## Ti2NbMoN4 (P4/mmm): finding the pressure that gives the wanted change in volume per atom

The question here is which pressure gives Ti2NbMoN4 (P4/mmm) a change in volume per atom of -1.77 %, within 0.09 %. I calculated it with PBEsol in VASP 6.6.1. The only settings available for runs are 2, 4, 6 and 8 GPa.

First run: 2 GPa, result -0.62 %.

The next run uses 6 GPa and gives -1.79 %. I chose it because the first run, made at the extreme setting, gave a result that was too high, so only settings on one side were left. This meets the target of -1.77 % within the tolerance, and I stopped after two runs.